The question addressed here is what pressure gives BiSb3Te3Se3 (R3m) a volume per atom of 27.097 Å³, within 0.200 Å³. It is answered by a sequence of rev-vdW-DF2 calculations in VASP 6.6.1. Calculations are available only at the following settings: 0, 1.5, 3, 4.5 and 6 GPa.

Starting at 0 GPa, the value obtained is 30.265 Å³.

So far the result is too high. It is known that pressure lowers the volume per atom. The search therefore moves to 1.5 GPa, which yields 29.178 Å³.

A linear estimate based on the last two results places the target near 4.4 GPa. The closest setting that can be used is 4.5 GPa, and it yields 27.668 Å³.

The straight line defined by the last two runs meets the target at approximately 5.6 GPa. The next run is therefore made at 6 GPa, the nearest available setting, giving 27.075 Å³.

This lies within the tolerance around the target of 27.097 Å³, and the search ends after four runs.